**Dependence of the lattice parameter c of LaVO4 (I4_1/amd) on pressure**

Sought: the pressure that gives LaVO4 (I4_1/amd) a lattice parameter c of 6.446 Å ± 0.002 Å. Method: PBEsol. Program: the unnamed code. Calculations are available only at 0, 1.5, 3 and 4.5 GPa.

The first run, at 0 GPa, gives 6.488 Å. It is known that pressure usually shortens the lattice parameters. As the value so far is too high, the search continued with 3 GPa. The result was 6.461 Å. A straight line through the last two runs reaches the target at about 4.7 GPa. The nearest available setting is 4.5 GPa, which gives 6.447 Å. The deviation from the target 6.446 Å is within the tolerance, so the search stops here.